Matching a wanted density within crystals of three elements

Among 10 crystals of three elements, the workflow searches for one with a density of 4.743 g/cm³ within 0.100 g/cm³. The density is obtained from r2SCAN calculations in the unnamed code, one candidate at a time. The candidates are listed below together with their mean atomic mass, which does not need to be calculated.

```
candidate,structure,mean atomic mass (u)
InBN2,R3m,38.4
Zn3CdO4,Pm,46.6
ZrHfS4,P-4m2,66.3
ScNbO4,P2/c,33.6
Ca3SiO,Pm-3m,32.9
Nb2CN,Imm2,53.0
TiMoC2,P-3m1,42.0
Co2WMo,Cmmm,99.4
YTaO4,P2_1,55.6
Al2GaIn,Pm,59.6
```

In earlier results for crystals of three elements, the density mostly rises with the mean atomic mass, so that a higher mean atomic mass goes with a higher density. The candidates are chosen accordingly. The first calculation is for TiMoC2. Its density comes out as 6.532 g/cm³. The last result exceeds the target, so Ca3SiO is calculated next, with a lower mean atomic mass of 32.9 u. It gives 2.635 g/cm³. The last two results, joined by a straight line, meet the target at a mean atomic mass of about 37.8 u. Of the remaining crystals, InBN2 (38.4 u) is closest. It gives 6.045 g/cm³. From the last two points, a straight line predicts a mean atomic mass of roughly 36.3 u. The nearest remaining crystal is ScNbO4, with 33.6 u. It yields 4.801 g/cm³. That meets the target of 4.743 g/cm³ within the tolerance, and the search stops after four runs.